For Mg5ZnO6 (P31m), the share of Mg replaced by Cd is varied until the lattice parameter c reaches 5.16 Å, within 0.03 Å. Each value comes from SevenNet-l3i5 in SevenNet 0.13.0. The calculations can be run at 0, 20, 60, 80 and 100 % and at no other settings.

At 80 %, the calculation gives 5.60 Å. The result lies above the target. To find the direction, a second run at 100 % follows, giving 5.74 Å.

A linear estimate from the last two points puts the target near 17 %. We run at 20 %, the closest setting, and get 5.31 Å. Not far enough yet. Going further, to 0 %, gives 5.17 Å. That is close enough to the target of 5.16 Å, and no further runs are needed.